The question is which of 11 crystals that contain praseodymium comes within 5.00 GPa of a bulk modulus of 36.55 GPa. Calculations with MACE-MPA-0 in MACE 0.3.16 check one candidate at a time. The table lists the mean nearest-neighbour distance of every candidate, taken from earlier calculations.

```
candidate,mean nearest-neighbour distance (Å)
PrCd3 (Fm-3m),3.17
PrMgCd2 (Heusler),3.19
PrB6 (Pm-3m),1.87
La3PrCl4O4 (I4mm),2.63
PrMn2Ge2C (P4/mmm),2.30
Pr2TiAlO6 (R-3),2.02
PrMg2Cd (Heusler),3.15
PrTiSO2 (P4/mmm),2.23
PrMg3 (Fm-3m),3.21
PrPd2Sb2 (I4/mmm),2.82
PrP (rock salt),2.97
```

Earlier results on crystals that contain praseodymium guide the selection. Where the mean nearest-neighbour distance is larger, the bulk modulus is mostly lower. The first calculation treats PrMgCd2 and yields 46.33 GPa. The result exceeds the target. We move to a larger mean nearest-neighbour distance and pick PrMg3 (3.21 Å), which gives 38.54 GPa. After two runs, PrMg3 gives 38.54 GPa and meets the target of 36.55 GPa.